### Tuning the band gap of NaF (rock salt) by share of F replaced by Cl

At what share of F replaced by Cl does NaF (rock salt) have a band gap of 7.203 eV, within 0.070 eV? Calculations with r2SCANh in VASP 6.6.1 answer this. Relaxed structures served as input, obtained beforehand with PBE. Calculations are available only at the following settings: 0, 25, 50, 75 and 100 %.

At 100 %, the starting point, the result is 6.513 eV. Too low a value at the very first setting, which lies at one end of the range, leaves settings on one side only. Of these, 50 % is tried next and gives 6.803 eV. A further step in the same direction, to 25 %, returns 7.193 eV. That result meets the target of 7.203 eV within the tolerance, so no further runs are needed.